We look for the pressure that brings the lattice parameter c of K5LiSe3 (P-62m) to 4.520 Å, within 0.020 Å, calculating each setting with PBE in VASP 6.6.1. The settings available for the runs are 0, 1, 2 and 3 GPa, and no others.

Run one is at 0 GPa. It gives 4.888 Å. The current value is too high. From physics, pressure usually shortens the lattice parameters. That points us to 2 GPa, and the run gives 4.564 Å. The value moved toward the target without reaching it, so we continue to 3 GPa and get 4.440 Å. Between the neighbouring settings 2 GPa and 3 GPa lies the target of 4.520 Å, and neither result is within the tolerance. The nearest is 2 GPa, at 4.564 Å. Linear interpolation between the two results places the target at roughly 2.4 GPa.